We look for the biaxial strain in the (001) plane that brings the band gap of LaTi2AgO6 (P4/mmm) to 1.82 eV (tolerance 0.01 eV), using PBE in GPAW. Runs are possible only at 0, +1.2, +2.4 and +3.6 %.

The first run, at +2.4 %, gives 1.77 eV. That is too low. One run does not show which way to go, so a second run follows at 0 %. It gives 1.86 eV.

A straight line through the last two results puts the target at roughly +1.1 %. At +1.2 %, the nearest setting available, the value is 1.81 eV. With this result inside the tolerance, the search ends. It takes three runs in all.